### Search among crystals that contain niobium for a given density of states near the Fermi level

The question is which of 14 crystals that contain niobium has a density of states near the Fermi level of 0.42 states/eV per atom, within 0.01 states/eV per atom. The density of states near the Fermi level is calculated with PBEsol in VASP 6.6.1, one candidate after the other.

The table lists the mean nearest-neighbour distance of each candidate from earlier calculations.

```
candidate,mean nearest-neighbour distance (Å)
Sc2Nb2Al3 (P6/mmm),2.679
Nb3CrC2N2 (Cm),2.119
Hf2NbN3 (I4/mmm),2.191
ScTaNb2Mn2 (Imm2),2.626
NbVS4 (Cmmm),2.331
TaNb2N3 (Amm2),2.210
Ti3NbN4 (Cmmm),2.108
NbW (Cmme),2.734
HfNb3Si4 (Pmmm),2.601
HfNbW2Mo2 (Imm2),2.781
Nb2CoSi2 (Immm),2.395
NbCd3 (Cu3Au type),2.994
ZrHfNb2Si4 (Pmm2),2.619
HfTa2NbC4 (Pmm2),2.225
```

The choice follows a trend seen in earlier results for crystals that contain niobium. When the mean nearest-neighbour distance is larger, the density of states near the Fermi level is mostly higher too.

We start with Sc2Nb2Al3. It gives 0.64 states/eV per atom.

This is too high. So a crystal with a smaller mean nearest-neighbour distance is next: NbVS4, with 2.331 Å. It gives 0.65 states/eV per atom.

The result for NbVS4 moved away from the target, against the rule of thumb. So mean nearest-neighbour distance is not all that counts. The search goes on. To lower the result, Ti3NbN4 is tried, with a smaller mean nearest-neighbour distance of 2.108 Å. It gives 0.42 states/eV per atom.

This is the one that was looked for. The search stops after three runs.